# Solution: the biaxial strain in the (001) plane needed for a given in-plane stress of CoNi2PtSi4 (Pm)

We look for the biaxial strain in the (001) plane that brings the in-plane stress of CoNi2PtSi4 (Pm) to 5.04 GPa, allowing a deviation of 0.60 GPa. Each run uses PBEsol in VASP. Calculations can only be carried out at the following settings: -2, -1, +1 and +2 %.

The search begins with a run at -2 %, which gives -7.22 GPa. The value so far is too low. Since more stretching needs more tensile stress, the next setting to try is -1 %, which gives -3.46 GPa. A straight line through the last two runs reaches the target at about +1.3 %. The nearest available setting is +1 %, which gives 3.17 GPa. A linear estimate based on the last two runs gives about +1.6 %. Running at the nearest setting, +2 %, yields 6.06 GPa. Since +1 % and +2 % are neighbouring settings whose results enclose the target of 5.04 GPa, and neither result falls within the tolerance, no available setting meets the target. We report +2 %, which comes closest with 6.06 GPa. A straight line between the two results puts the target at about +1.6 %.